**Search over strain along [110] under uniaxial stress for a set volume per atom in In2Au (antifluorite)**

PBEsol calculations in the unnamed plane-wave code are used to find the strain along [110] under uniaxial stress that gives In2Au (antifluorite) a volume per atom of 23.32 Å³. A result within 0.02 Å³ counts as a match. Calculations can be run at -2, -1, 0, +1 and +2 % and at no other settings.

The first calculation is done at 0 %. It gives 23.24 Å³. So far the result is too low. Since stretching a crystal usually gives it more volume, the search moves to +1 %. The value there is 23.33 Å³. The result meets the target within the tolerance. No further runs are needed.